Screening crystals that contain titanium by density of states near the Fermi level

TPSS calculations in VASP 6.6.1, one candidate at a time, are used to find which of 9 crystals that contain titanium has a density of states near the Fermi level of 0.402 states/eV per atom to within 0.040 states/eV per atom.

Each candidate's volume per atom is already known from earlier calculations, as listed below.

| candidate | structure | volume per atom (Å³) |
|---|---|---|
| TiMoN | P3m1 | 12.2 |
| TiMoC | P3m1 | 12.5 |
| TiTa | P4/mmm | 17.5 |
| TiMoGe | P3m1 | 16.4 |
| TiV2 | cubic Laves | 14.6 |
| TiTaCN | P-6m2 | 10.8 |
| Ti2Nb2CN3 | Cmmm | 10.5 |
| TiMoSi | P3m1 | 15.7 |
| TiP | rock salt | 15.4 |

In earlier results for crystals that contain titanium, volume per atom and density of states near the Fermi level mostly rise together: a larger volume per atom goes with a higher density of states near the Fermi level. The next candidate is chosen on that basis.

Starting with TiTa: 1.533 states/eV per atom.

The result is too high. Moving to a smaller volume per atom, TiV2 at 14.6 Å³ gives 2.641 states/eV per atom.

TiV2 went the wrong way despite its volume per atom, so the volume per atom alone does not decide. Continuing. To bring the value down, TiTaCN is chosen for its smaller volume per atom (10.8 Å³). Result: 0.636 states/eV per atom.

Above target. Next is Ti2Nb2CN3, with a smaller volume per atom of 10.5 Å³: 0.403 states/eV per atom.

The result is close enough to 0.402 states/eV per atom, and the search ends with this crystal.